We sought, among 11 crystals that contain nitrogen, a crystal with a band gap of 0.755 eV to within 0.100 eV. Candidates were calculated one after another with LDA using GPAW. The crystal structures had previously been relaxed with PBEsol. For all candidates, the mean atomic mass is known in advance, as listed below.

```
candidate           mean atomic mass (u)
Sc3Ta3Al2N2 (Amm2)                  76.0
AlGa3In2N6 (Cm)                     45.8
Li2Cd2SbN (R3m)                     62.4
Cu2AgN (P4/mmm)                     62.2
Sc3In2N5 (R-3m)                     43.5
TiGeN2O (P2_1)                      32.9
Ga3AlN4 (Amm2)                      36.5
AlGa5N6 (Cm)                        38.3
ZnSiN2 (R3m)                        30.4
Ga3AsN2 (P3m1)                      52.0
TiNbNO3 (P2_1)                      33.8
```

For crystals that contain nitrogen, earlier results indicate that the band gap is mostly smaller where the mean atomic mass is higher. The search made use of this relation.

The search started with Sc3In2N5, whose band gap comes out as 1.107 eV. As the result exceeds the target, we turned to a crystal with a higher mean atomic mass, namely AlGa3In2N6 (45.8 u), which yields 0.695 eV. As this value matches the target within the tolerance, the search ends with this crystal, after two runs in total.